It was to be found at which biaxial strain in the (0001) plane the band gap of Ga3InTe2Se2 (P3m1) comes to 0.489 eV, within 0.010 eV. For this, calculations were run with PBE+D3(BJ) in GPAW 26.7.0. No runs can be made at settings other than -2.4, -1.6, -0.8 and 0 %.

The first run, at 0 %, gave 0.374 eV. Since the first run already used an extreme setting and its value came out too low, the search could only continue in one direction. The next run was made at -1.6 %, which gave 0.586 eV. By a linear estimate through the last two runs, about -0.87 % would be needed. At -0.8 %, the nearest setting available, 0.490 eV was obtained. The tolerance is met by this value, so the search was concluded.